Which share of Te replaced by S brings the mean nearest-neighbour distance of InSiTe3 (single layer) to 2.4756 Å within 0.0200 Å? Runs with PBEsol in VASP answer this. We can only run the calculations at 0, 16.7, 66.7, 83.3 and 100 %.

At 83.3 %, the first run gives 2.2778 Å. This is too low. One run does not show which way to go, so we try 66.7 %. It gives 2.3192 Å. From the last two runs, a straight line hits the target at roughly 4 %. At 0 %, the closest setting, the result is 2.5687 Å. A linear estimate from the last two runs points to about 25 %. We run the nearest setting, 16.7 %, and get 2.4637 Å. This lies within the tolerance of the target. The search took four runs.